## Searching crystals of four elements for a crystal with a wanted formation energy

We search 12 crystals of four elements for one with a formation energy of -0.55 eV/atom (to within 0.10 eV/atom), calculating candidates one by one with PBEsol in CP2K. For each candidate, the mean nearest-neighbour distance is already known from earlier calculations:

| candidate | structure | mean nearest-neighbour distance (Å) |
|---|---|---|
| Ti2Ni2Si3Ge | Pm | 2.4068 |
| BaSrTi2O6 | Fm-3m | 2.1412 |
| TiTaNbC3 | I4mm | 2.1611 |
| GaInSbP | Pmm2 | 2.5338 |
| NbSnPb2O6 | I4/m | 2.1560 |
| AlIn3As3P | R3m | 2.5437 |
| Cd2Pb3SeS4 | R3m | 2.8504 |
| Ba2VInO6 | Fm-3m | 2.1214 |
| MgTaNbO6 | P4_2nm | 1.9872 |
| Zr2HfTiO8 | C2/m | 2.0150 |
| Ni3PtSi2Ge2 | Amm2 | 2.3970 |
| YNbPb2O6 | P4/mmm | 2.1932 |

We are guided by a trend from earlier results for crystals of four elements: a larger mean nearest-neighbour distance mostly comes with a higher formation energy.

Our first calculation, for BaSrTi2O6, yields -3.24 eV/atom.

The value is too low, and AlIn3As3P, having a larger mean nearest-neighbour distance of 2.5437 Å, is therefore examined. It gives -0.25 eV/atom.

The last two results point, on a straight line, to a mean nearest-neighbour distance of about 2.5033 Å. The nearest remaining crystal is GaInSbP, with 2.5338 Å, giving -0.14 eV/atom.

The result for GaInSbP moved away from the target, against the rule of thumb, so the mean nearest-neighbour distance is not all that counts. We continue the search. To bring the value down, the search moves to a smaller mean nearest-neighbour distance and takes Ti2Ni2Si3Ge (2.4068 Å), which gives -0.46 eV/atom.

This crystal fits the search, and no further candidates need to be checked.